Searching crystals of space group P3m1 for a wanted minimum direct gap

To find which of 10 crystals of space group P3m1 comes within 0.1 eV of a minimum direct gap of 1.5 eV, I ran r2SCAN in GPAW for one candidate at a time. The mean atomic mass of each candidate is already known and is listed below.

| candidate | mean atomic mass (u) |
|---|---|
| AlIn2N3 | 49.8 |
| ScGaInN3 | 45.3 |
| GeC | 42.3 |
| Si7SnC8 | 25.7 |
| Zn5CdO6 | 44.6 |
| Cd6Te2Se3S | 99.9 |
| Li2BrCl | 32.3 |
| CdS | 72.2 |
| ZnHgTeSe | 118.1 |
| Zn5CdS6 | 52.6 |

For crystals of space group P3m1, earlier results show a smaller minimum direct gap mostly in those with a higher mean atomic mass. The search follows this.

For ZnHgTeSe, the first candidate, the result is 0.2 eV. The value is too low, so a lower mean atomic mass is needed. Cd6Te2Se3S, at 99.9 u, gives 0.5 eV. The linear estimate from the last two results is a mean atomic mass of about 39.2 u. The closest remaining candidate is GeC, at 42.3 u, giving 3.5 eV. A linear estimate through the last two results puts the mean atomic mass at about 80.7 u. The nearest remaining crystal, CdS at 72.2 u, gives 1.5 eV. That meets the target of 1.5 eV, and the search stops after four runs.